Runs with PBEsol in Quantum ESPRESSO 7.5 were used to locate the pressure at which the density of Si2GeO6 (C222) equals 2.97 g/cm³ to within 0.01 g/cm³. Only 0, 2, 4, 6 and 8 GPa are available as settings for the runs.

The first run, at 0 GPa, gives 2.83 g/cm³. So far the value is too low. The next setting follows from the fact that pressure raises the density, which points to 2 GPa. Its result is 2.88 g/cm³.

From the last two runs, a linear estimate lands at about 5.6 GPa. At 6 GPa, the closest setting available, the result is 2.98 g/cm³. That meets the target within the tolerance, and the search ends there.